The aim is to find the strain along [100] under uniaxial stress at which CsGeI2Br (Pmmm) has a band gap of 1.574 eV (tolerance 0.004 eV). Calculations were run with PBE in VASP. The available settings are limited to -2, -1, 0, +1 and +2 %.

A first calculation at 0 % returns 1.615 eV.

This is too high, and a single run does not show which direction to take, so a second run is made at +1 %. It gives 1.635 eV.

The last two runs, joined by a straight line, point to about -2.0 %. Taking the nearest available setting, -2 %, gives 1.575 eV.

As this is close enough to the target of 1.574 eV, no further runs were needed.

The table below lists every run described above, in the order in which they were carried out.

```
strain (%),band gap (eV)
0,1.615
1,1.635
-2,1.575
```